At which biaxial strain in the (0001) plane does LuSi2 (P6/mmm) have a density of 7.055 g/cm³, within 0.007 g/cm³? To be answered by r2SCAN calculations in VASP 6.6.1. Runs are available only at 0, +0.5, +1 and +1.5 %.

Start at +1 %. Result: 7.009 g/cm³.

Because stretching a crystal usually lowers its density, a value that is too low calls for a step toward 0 %. Run at 0 %: 7.104 g/cm³.

From a linear fit to the last two runs, target near +0.52 %. Closest setting +0.5 % gives 7.056 g/cm³.

The result is close enough to 7.055 g/cm³. Search ends.